### Choice of the biaxial strain in the (10-10) plane for a prescribed density of Sc3Al3Ga5BN12 (P31m)

We determine the biaxial strain in the (10-10) plane at which the density of Sc3Al3Ga5BN12 (P31m) reaches 4.68 g/cm³ within 0.01 g/cm³, using r2SCAN calculations in VASP. Calculations are available only at the following settings: -3, -2, -1 and 0 %.

The first run, at 0 %, gives 4.52 g/cm³. The current value is too low. Since stretching a crystal usually lowers its density, the next run uses -2 % and gives 4.63 g/cm³. From a straight line through the last two runs, the target lies at about -2.9 %. The run at -3 %, the closest available setting, gives 4.68 g/cm³. This meets the target of 4.68 g/cm³ within tolerance, and the search stops.